At which biaxial strain in the (0001) plane does the volume per atom of MnFe2Ni9 (P-3m1) reach 11.490 Å³, within 0.040 Å³? Calculations with MEAM in LAMMPS answer this. Runs are available only at -3, -1.5, 0, +1.5 and +3 %.

The first run, at 0 %, gives 11.261 Å³. So far the value was too low. The next setting, +3 %, lies on the side indicated by the fact that stretching a crystal usually gives it more volume. Its result was 11.689 Å³.

A linear estimate from the last two results puts the target near +1.6 %. The closest setting is +1.5 %, which gives 11.477 Å³. The value is close enough to the target, so no further run is needed. The search took three runs.

Below, each run appears in the order in which it was made.

```
strain (%),volume per atom (Å³)
0,11.261
3,11.689
1.5,11.477
```